Finding the biaxial strain in the (001) plane that gives NiSi (Pmmn) a chosen Fermi velocity

We ask at which biaxial strain in the (001) plane the Fermi velocity of NiSi (Pmmn) reaches 5.70 ×10⁵ m/s within 0.01 ×10⁵ m/s, and answer this with PBE calculations in VASP 6.6.1. We compute this quantity only at -0.75, 0, +0.75 and +1.5 %.

The search begins at +0.75 %, which yields 5.74 ×10⁵ m/s. Being too high, this result needs a second run to indicate the direction. At -0.75 %, we obtain 5.82 ×10⁵ m/s. Drawing a straight line through the two latest results places the target at about +1.50 %. At the nearest setting, +1.5 %, we find 5.69 ×10⁵ m/s. This run satisfies the tolerance and completes the search.